Task: find the biaxial strain in the (100) plane at which the density of BaSrF4 (P4/mmm) reaches 4.615 g/cm³ within 0.010 g/cm³, using PET-MAD-S 1.6 calculations in UPET 0.3.1. Only the settings -1, 0, +1 and +2 % are available for runs.

At 0 %: 4.642 g/cm³. So far the value is too high, and stretching a crystal usually lowers its density. This points to +2 %, giving 4.535 g/cm³. The target lies between the results at 0 % and +2 %, so +1 % comes next and gives 4.586 g/cm³. The target 4.615 g/cm³ lies between the results for 0 % and +1 %, but neither is within the tolerance. Closest is 0 %, with 4.642 g/cm³. A straight line between the two reaches the target at about +0.5 %.